The task is to pick out, among 11 crystals of space group R3m that contain nitrogen, one with a lattice parameter a of 3.8413 Å, within 0.0300 Å. Each candidate is calculated in turn with PW91 in SIESTA 5.4.2.

Each candidate comes with a known mean atomic mass, collected in the table below.

| candidate | mean atomic mass (u) |
|---|---|
| Ga8SbP5N2 | 53.90 |
| B2AsN | 27.64 |
| Al4Ga3As2N5 | 38.36 |
| B2SbN | 39.35 |
| MgSnN2 | 42.76 |
| In5Sb4N | 107.51 |
| B2PN | 16.65 |
| MgSiN2 | 20.10 |
| InBN2 | 38.41 |
| TiNbCN | 41.70 |
| MgGeN2 | 31.24 |

Earlier results for crystals of space group R3m that contain nitrogen offer a useful guide: among them, a higher mean atomic mass mostly goes with a larger lattice parameter a. That pattern shapes the choice of which candidate to try. First in line is MgSiN2, with a calculated lattice parameter a of 3.1115 Å. Being too low, the result points towards a higher mean atomic mass, so Ga8SbP5N2 is tried next. Its mean atomic mass is 53.90 u, and it yields 3.8209 Å. This is within the tolerance of the target value, so this crystal is the answer.